This section searches for the share of In replaced by Sc at which InN (zinc blende) has a mean nearest-neighbour distance of 2.122 Å, within 0.002 Å. The runs use SCAN+rVV10 in VASP. No values are stored for settings other than 0, 25, 50, 75 and 100 %.

The search opens with a run at 100 %, which gives 2.110 Å. A first run at the edge of the range gave a value that was too low. Because settings remain on one side only, 50 % is tried next. It gives 2.116 Å.

By a linear estimate from the last two runs, the target lies at about 0 %. Running at 0 %, the nearest available setting, gives 2.160 Å. Results at 0 % and 50 % lie on either side of the target, so 25 %, lying between them, is next. It gives 2.122 Å. That result is close enough to 2.122 Å, and the search stops after four runs.